### Ti2SeS3 (single layer): adjusting strain along a shortest lattice vector under uniaxial stress to reach a given minimum direct gap

I ask at which strain along a shortest lattice vector under uniaxial stress the minimum direct gap of Ti2SeS3 (single layer) reaches 0.449 eV, within 0.020 eV, and answer it with revPBE calculations in GPAW. The structures used here had been relaxed beforehand with LDA, not with the method of the calculations themselves. The available settings are limited to -1, 0, +1 and +2 %. No other settings can be run.

The first run, at +1 %, gives 0.586 eV. This lies too high, but from one point I cannot tell which way the setting should move. A second run at -1 % gives 0.311 eV. From the last two runs, a straight line points to about 0.0 %. At 0 %, the nearest available setting, the result is 0.454 eV. The result falls inside the tolerance, and I stop the search at this point.